Finding the biaxial strain in the (010) plane at which GaInTe2 (I222) reaches a set strain normal to the plane

Calculations with PBE in VASP determine at which biaxial strain in the (010) plane the strain normal to the plane of GaInTe2 (I222) reaches 1.66 %, to within 0.20 %. Calculations are available only at -2, -1, +1 and +2 %.

The first run, at +2 %, gives -1.63 %. It is known that a crystal that is stretched in a plane usually gets thinner across it. The value so far is too low, so the search continues with -1 %, which yields 0.84 %. By a linear estimate the target lies at about -2.0 %. The run at -2 %, the nearest setting, gives 1.68 %. This matches the target within the tolerance. The search ends here, after three runs.

The runs, in the order performed, are as follows.

```
strain (%)  normal strain (%)
2                       -1.63
-1                       0.84
-2                       1.68
```